# Screening crystals that contain zirconium by their band gap

Calculations with PBEsol in the unnamed code are used to identify which of 13 crystals that contain zirconium reaches a band gap of 2.80 eV, within 0.10 eV, by taking the candidates one at a time.

Earlier calculations give the shortest interatomic distance of each candidate, and these values are listed in the table below.

```
candidate         structure  shortest distance (Å)
ZrRu              CsCl type                   2.80
ZrIr              CsCl type                   2.83
SrZrO3     cubic perovskite                   2.06
SrZrO3               I4/mcm                   2.08
ZrSiO4             I4_1/amd                   1.63
ZrN               rock salt                   2.28
ZrCl4                  P2/c                   2.32
SrZrO3                 Imma                   2.09
Zr3N4                  R-3m                   2.04
ZrIr2           cubic Laves                   2.60
Zr2Ni                I4/mcm                   2.57
BaZrO3               I4/mcm                   2.10
PbZrO3                  R3c                   2.04
```

In earlier results for crystals that contain zirconium, a larger shortest interatomic distance has mostly been accompanied by a smaller band gap. We use this trend to decide which of the candidates to examine.

The first candidate is ZrIr2, and its band gap comes out as 0.00 eV. Because the last value is too low, the next candidate should have a smaller shortest interatomic distance. SrZrO3 (cubic perovskite), at 2.06 Å, is chosen and yields 3.31 eV. If the last two results are joined by a straight line, the target falls at a shortest interatomic distance of about 2.14 Å. The nearest candidate still available is BaZrO3, at 2.10 Å, with a result of 3.26 eV. Because the last value is too high, the next candidate should have a larger shortest interatomic distance. ZrN, at 2.28 Å, is chosen and yields 0.00 eV. At this point the search comes to an end without finding the crystal it was after. Both the guiding rule and the earlier results indicate a shortest interatomic distance between 2.10 Å and 2.28 Å, but among the candidates not yet tried there is none whose shortest interatomic distance lies between these bounds. The closest of the computed values was that of BaZrO3, namely 3.26 eV.